## A screen of crystals of space group Amm2 for a given band gap

The aim is to find, among 13 crystals of space group Amm2, one with a band gap of 0.826 eV (tolerance 0.100 eV). Candidates are calculated one by one using PBEsol in GPAW 26.7.0. Before these calculations, all geometries had been optimised using PBE.

The candidates and their previously known mean atomic mass are listed here.

```
candidate    mean atomic mass (u)
ScNbPb2O6                      65
In4SbAs2P                      95
ZnBe3O4                        20
Al5CoPt3Ru                     88
Sc3Zr3FeTe2                    80
AlIn3P4                        62
KZr2BiO6                       53
TiCrMo2B4                      42
Ga4SbAs2P                      73
Zr3GeO8                        40
La2GaCd                       115
Al4SbAs2P                      51
Ga4As3P                        67
```

Earlier results for crystals of space group Amm2 show that those with a higher mean atomic mass mostly have a smaller band gap, and this guided the choice of candidates.

In4SbAs2P is calculated first and gives 0.000 eV.

The value is below the target, so Ga4SbAs2P is chosen for its lower mean atomic mass of 73 u. Its result is 0.000 eV.

As the result falls short of the target, the next candidate has a lower mean atomic mass. AlIn3P4 (62 u) yields 0.843 eV.

That matches 0.826 eV closely enough, so the search stops after three runs.